### Screening of crystals that contain scandium for formation energy

The aim is to find, among 14 crystals that contain scandium, one with a formation energy of -3.10 eV/atom to within 0.10 eV/atom. Candidates are calculated one after another using PBEsol in SIESTA.

Earlier calculations give the volume per atom of each candidate, as listed below.

```
candidate,structure,volume per atom (Å³)
Rb2ScTlCl6,Fm-3m,32.11
ScAgSe2,P2_12_12_1,21.32
ScHfSn,P4/nmm,22.74
ScAlIn2N4,Pmmm,11.48
ScAlO3,C2/m,10.35
ScAlO3,cubic perovskite,9.48
ScFe2RuO6,R3,10.40
ScNbCo2Bi2,R3m,18.79
Sc2ZrN3,P-3m1,11.41
ScTaN2,P6_3/mmc,10.58
ScAlN2,P4/mmm,9.97
ScAg2Au,Heusler,17.50
ScAgS2,P3m1,20.06
ScNbGe4,F222,16.79
```

Among crystals that contain scandium, a larger volume per atom has mostly gone with a higher formation energy in earlier results. The choice of candidate follows this. For the first candidate, ScAg2Au, the formation energy comes out as -0.34 eV/atom. A smaller volume per atom is needed after this high result, and ScAlO3 (cubic perovskite), at 9.48 Å³, is calculated next, giving -3.14 eV/atom. This crystal is therefore the one sought, and the search ends.